Calculations with LDA in GPAW determine at which pressure the volume per atom of GaInP2 (P3m1) reaches 22.28 Å³, to within 0.02 Å³. The accessible settings are limited to 0, 0.5, 1 and 1.5 GPa.

Starting at 0.5 GPa, the value is 22.15 Å³. The value so far is too low. Since pressure lowers the volume per atom, the next run uses 0 GPa, which gives 22.29 Å³. The value falls within the tolerance, and no further runs are needed.